## Finding the biaxial strain in the (0001) plane that gives MnCdO2 (R-3m) a target strain normal to the plane

The task is to find the biaxial strain in the (0001) plane that gives MnCdO2 (R-3m) a strain normal to the plane of 1.1 %, to within 0.2 %. The runs use PBE in GPAW 26.7.0. Calculations are available only at the following settings: -2.4, -1.2, +1.2 and +2.4 %.

The search begins at +1.2 %, with a result of -1.3 %.

The value so far is too low. Since a crystal that is stretched in a plane usually gets thinner across it, the next run moves to -1.2 %, which gives 1.2 %. Here the result meets the tolerance, and the search ends.